Search over share of Fe replaced by Mn for Fe (bcc), target density of states near the Fermi level 1.80 states/eV per atom within 0.05 states/eV per atom, using OFR2 in VASP 6.6.1. Settings other than 0, 25, 50 and 100 % cannot be run.

Run 1, at 50 %, gives 1.28 states/eV per atom. Too low, and the direction is not yet known, so a second run at 100 %: 1.80 states/eV per atom. This lies within tolerance. No further runs are needed.